Which of the crystals of space group R3 has the wanted Debye temperature?

To find which of 12 crystals of space group R3 has a Debye temperature of 609.3 K within 20.0 K, we run LDA calculations in CP2K 2026.2, one candidate at a time. For reference, the following table lists the mean nearest-neighbour distance of each candidate, taken from earlier calculations.

```
candidate  mean nearest-neighbour distance (Å)
Al3GaO6                                   1.86
AlGa2InS6                                 2.38
Al2GaInO6                                 1.90
Al3BiO6                                   1.91
Si3Ge3N8                                  1.75
Al2GaInS6                                 2.38
ScGaIn2O6                                 2.02
AlGaIn2S6                                 2.43
TiCd2SnO6                                 2.00
Cd2BiSbO6                                 2.09
Mg2TiSiO6                                 1.84
CdBiO3                                    2.18
```

Among crystals of space group R3, earlier results indicate that the mean nearest-neighbour distance and the Debye temperature tend to move in opposite directions. This is used to guide the choice. The search opens with TiCd2SnO6, and its Debye temperature is 399.4 K. The value falls short, so we move to Mg2TiSiO6, with a smaller mean nearest-neighbour distance of 1.84 Å, and obtain 822.2 K. The last two results, joined by a straight line, suggest a mean nearest-neighbour distance of about 1.92 Å. The closest remaining match is Al3BiO6, with 1.91 Å, giving 610.0 K. This crystal fits the target of 609.3 K, which ends the search.